Here the question is which of 11 sheets that contain sulfur gives an electron affinity of 5.576 eV. A deviation of 0.070 eV is allowed. The electron affinity is calculated candidate by candidate, using PBEsol in GPAW. A separate method was used for the structures. They were relaxed with r2SCAN first.

We start from known values. Earlier calculations give the band gap of all candidates, listed here.

```json
[
  {"candidate": "W2MoTe2Se2S2", "band gap (eV)": 1.4},
  {"candidate": "Al3TeSeS", "band gap (eV)": 1.7},
  {"candidate": "Pt2SnSe4S2", "band gap (eV)": 1.7},
  {"candidate": "WSeS", "band gap (eV)": 1.6},
  {"candidate": "In3TeSeS", "band gap (eV)": 1.4},
  {"candidate": "Hf3TiS8", "band gap (eV)": 0.7},
  {"candidate": "Ga3TeSeS", "band gap (eV)": 1.7},
  {"candidate": "W2MoSe2S4", "band gap (eV)": 1.6},
  {"candidate": "Zr2SeS3", "band gap (eV)": 0.8},
  {"candidate": "Pt2SnTe4S2", "band gap (eV)": 1.1},
  {"candidate": "ZrHf2TiS8", "band gap (eV)": 0.7}
]
```

Earlier results for sheets that contain sulfur show a trend. Those with a larger band gap mostly have a smaller electron affinity. This guides the choice.

Al3TeSeS is calculated first. The result is 3.722 eV.

Too low. The next candidate needs a smaller band gap. That is Hf3TiS8, at 0.7 eV. Its result is 5.572 eV.

The value lies within the tolerance. The crystal we wanted has been found.